Problem: at which biaxial strain in the (0001) plane does the density of SiC (P6_3mc) reach 3.339 g/cm³, within 0.007 g/cm³? Calculations with PET-OMat-S+D3(BJ) in UPET answer this. The calculations are restricted to the settings -2.4, -1.6, -0.8 and 0 %.

At -2.4 %, the first run yields 3.386 g/cm³. The current result is too high. It is known that stretching a crystal usually lowers its density. The search therefore moves to -0.8 %, which yields 3.288 g/cm³. Fitting a straight line to the last two runs gives roughly -1.63 %. The closest setting is -1.6 %, where the value is 3.337 g/cm³. The deviation from the target 3.339 g/cm³ is within the tolerance. The search ends here.